**A search among crystals that contain aluminium for a chosen density**

This search aimed to find, among 9 crystals that contain aluminium, one whose density came within 0.200 g/cm³ of 5.315 g/cm³. Each candidate was calculated in turn with PBE using SIESTA 5.4.2.

The search made use of the mean atomic mass, known for every candidate, as listed in the following table.

| candidate | structure | mean atomic mass (u) |
|---|---|---|
| AlAgPtRu2 | I4mm | 106.41 |
| Al2SnPbO6 | Pmm2 | 47.59 |
| Hf4ZnAl4Ga2Ag | P-1 | 94.55 |
| AlBSb2 | R3m | 70.33 |
| Ga3AlAs4 | R3m | 66.98 |
| YAl3N4 | Pm-3m | 28.23 |
| TaAlAs | C2 | 94.28 |
| TiAl3CoW | Amm2 | 61.93 |
| Al3Ga3PN5 | P3m1 | 32.59 |

Earlier results for crystals that contain aluminium showed that those with a higher mean atomic mass mostly had a higher density, and this guided the choice of candidates.

1. The search began with AlAgPtRu2, which gave 11.786 g/cm³.
2. Since the result was too high, the next candidate was chosen with a lower mean atomic mass. This was Al2SnPbO6 (47.59 u), which gave 4.238 g/cm³.
3. A straight line through the last two results placed the target at a mean atomic mass of about 55.98 u. Of the remaining candidates, TiAl3CoW came nearest, with 61.93 u, and gave 7.043 g/cm³.

The search ended without a match. Based on the results and the rule that guided the search, the wanted crystal should have had a mean atomic mass between 47.59 u and 61.93 u, but none of the untried candidates fell in that range. The closest result was that of Al2SnPbO6, at 4.238 g/cm³.